A target basal-plane phonon-limited resistivity at 300 K among crystals of three elements

To find which of 10 crystals of three elements reaches a basal-plane phonon-limited resistivity at 300 K of 33 μΩ cm within 2 μΩ cm, calculations with PBEsol in the unnamed plane-wave code are made candidate by candidate.

The Drude plasma energy of each candidate is known from earlier calculations and is listed below.

```
candidate  structure  Drude plasma energy (eV)
CaNi2P2       I4/mmm                       4.7
Ta2VMo3       P4/mmm                       7.7
Y3Mg2Sn        P-3m1                       2.5
TaAlC2          R-3m                       5.0
ZrTiN2         P-6m2                       4.4
NbNiGe        P6_3mc                       2.5
TaAl2Ru3      P4/mmm                       4.9
LuCu2Si2      I4/mmm                       4.9
Ti2VC3        I4/mmm                       4.5
TaSiGe        P4/nmm                       5.5
```

For crystals of three elements, earlier results indicate that the basal-plane phonon-limited resistivity at 300 K is mostly lower where the Drude plasma energy is higher. The search uses this as a guide.

To begin with, LuCu2Si2 is calculated and yields 9 μΩ cm.

That is too low, so a crystal with a lower Drude plasma energy comes next: Ti2VC3, whose Drude plasma energy is 4.5 eV. It gives 34 μΩ cm.

Since this is within the tolerance of the target value, this crystal is the one that was looked for, found after two runs.